Picking from crystals that contain silicon a crystal with the right Fermi velocity

I looked for one of 11 crystals that contain silicon with a Fermi velocity of 4.3 ×10⁵ m/s within 0.2 ×10⁵ m/s, calculating the candidates one by one with PBE in GPAW.

The table below gives the volume per atom for each candidate, taken from earlier calculations.

```
candidate           volume per atom (Å³)
ZrTiSi2 (Pmmm)                      16.4
AuPdSiSb (P3m1)                     20.1
Al2Si (CdI2 type)                   15.7
WSiC2 (R3m)                         11.8
TiWSi2 (P-6m2)                      15.0
TiMoSi (P3m1)                       16.1
SiPb3 (P-4m2)                       36.9
CoSi (CsCl type)                    10.9
GaSi (zinc blende)                  23.2
ZnSiP2 (P3m1)                       19.6
VFe2Si (Heusler)                    11.2
```

I chose candidates with one trend in mind: in earlier results for crystals that contain silicon, those with a larger volume per atom tend to have a higher Fermi velocity. I started with Al2Si, which came out at 13.2 ×10⁵ m/s. Too high, so I moved to a crystal with a smaller volume per atom, namely CoSi (10.9 Å³), which gave 2.5 ×10⁵ m/s. Fitting a straight line to the last two results gives a volume per atom of 11.7 Å³ or so for the target. Among the rest, WSiC2 is closest at 11.8 Å³, and its value came to 3.4 ×10⁵ m/s. Since the result is below the target, I picked TiWSi2, whose volume per atom is larger, at 15.0 Å³. It came out at 4.4 ×10⁵ m/s. So this is the crystal in question, and the search ended after four runs.